For Mg4SiGe (P4/mmm), the thickness of a film with (101) faces was sought at which the band gap equalled 0.30 eV to within 0.02 eV. All runs used LDA in FLEUR. Runs were possible only at 3.6, 7.2, 10.9 and 14.5 Å.

The search started at 3.6 Å, which gave 0.64 eV. The search started from an end setting, where the value was found to be too high. This left settings on one side only. 7.2 Å followed and yielded 0.59 eV. The result moved toward the target without reaching it. The search continued to 10.9 Å, which gave 0.40 eV. Moving further in the same direction, a run at 14.5 Å yielded 0.30 eV. The result met the target of 0.30 eV within the tolerance, so no further runs were made.